Selection by elastic constant C12 among crystals of the CsCl type

Among 13 crystals of the CsCl type, a crystal with an elastic constant C12 of 171.8 GPa is sought, within a tolerance of 4.0 GPa. Each candidate is calculated in turn, with SevenNet-0 in SevenNet. The table below lists the formation energy of the candidates, taken from previous calculations.

| candidate | formation energy (eV/atom) |
|---|---|
| ZnAg | −0.0533 |
| AlRh | −1.1119 |
| AlCu | −0.1863 |
| MgAu | −0.6194 |
| ThGd | 0.1188 |
| AlFe | −0.3701 |
| FePd | −0.0146 |
| CdAg | −0.0492 |
| TiRu | −0.7887 |
| ZrRu | −0.6201 |
| MnNi | −0.0664 |
| AlIr | −0.9501 |
| NiGe | −0.1055 |

For crystals of the CsCl type, previous results indicate that the elastic constant C12 is mostly lower when the formation energy is higher. This is used to order the candidates. First, AlRh was calculated, giving 181.1 GPa. The result exceeds the target. The next candidate is therefore AlIr, whose formation energy is higher at −0.9501 eV/atom. Its result was 226.1 GPa. For AlIr, the result moved in the wrong direction. This shows that the formation energy is not all that matters. The search continues with the remaining candidates. As the value is too high, the search moved to a higher formation energy, choosing MgAu (−0.6194 eV/atom). The calculation gave 80.6 GPa. Drawing a straight line through the previous two results pointed to a formation energy of about −0.8267 eV/atom. Among those left, TiRu (−0.7887 eV/atom) was closest. Its result was 173.5 GPa. The result matches the target of 171.8 GPa, so this is the crystal that was looked for. The search took four runs.